## A hunt through single layers for a given electron affinity

Which of 12 single layers has an electron affinity of 3.027 eV, within 0.070 eV? We calculate the electron affinity of one candidate at a time with PBE+D4 in CP2K 2026.2. The following table collects the band gap of each candidate, as known from earlier calculations.

| candidate | band gap (eV) |
|---|---|
| InS | 1.8 |
| AlGaCl6 | 3.9 |
| CdCl2 | 4.0 |
| In2S3 | 1.7 |
| B2PN | 1.9 |
| Bi4Te2Se3S | 0.8 |
| AlHSO | 4.1 |
| Bi2Se3 | 1.0 |
| As2Te2Se | 0.9 |
| InTe | 1.6 |
| GaN | 2.2 |
| Bi2As2Te2SeS3 | 0.5 |

Earlier results for single layers show that those with a larger band gap mostly have a smaller electron affinity. This trend guides the choice of candidates.

1. The first candidate is AlHSO, and its electron affinity comes out at 1.447 eV.
2. To raise the value, we try B2PN, with a band gap of 1.9 eV, which is smaller. It returns 3.322 eV.
3. A linear estimate places the target at a band gap of about 2.2 eV. The candidate nearest to that is GaN, at 2.2 eV, and it gives 3.072 eV.

That matches the target of 3.027 eV, and the search ends after three runs.